A target minimum optical phonon frequency among crystals of space group P-31m

The aim is to find, among 12 crystals of space group P-31m, a crystal whose minimum optical phonon frequency comes to 176.1 cm⁻¹ within 4.0 cm⁻¹. The minimum optical phonon frequency of one candidate at a time is calculated with PBEsol in the unnamed code. Values of the mean nearest-neighbour distance for all candidates, taken from earlier calculations, appear in the following table.

```
candidate,mean nearest-neighbour distance (Å)
CaIr2O6,2.00
SrRu2O6,1.99
Co7Ni2,2.44
Pd2Ir7,2.68
CaRu2O6,1.98
V6CN2,1.97
Ni2Ir7,2.63
Ni2Cu7,2.49
CaRh2O6,1.98
CaCo2O6,1.88
PbSb2O6,2.07
FeCo8Ni3,2.45
```

The choice of candidates followed a trend seen in earlier results for crystals of space group P-31m, where a larger mean nearest-neighbour distance mostly comes with a lower minimum optical phonon frequency.

For CaRu2O6, the first crystal tried, the result is 146.3 cm⁻¹. The result is too low. A crystal with a smaller mean nearest-neighbour distance is chosen next, namely CaCo2O6, with 1.88 Å, and the calculation gives 178.2 cm⁻¹. This crystal is the one that was looked for, and the search stopped here.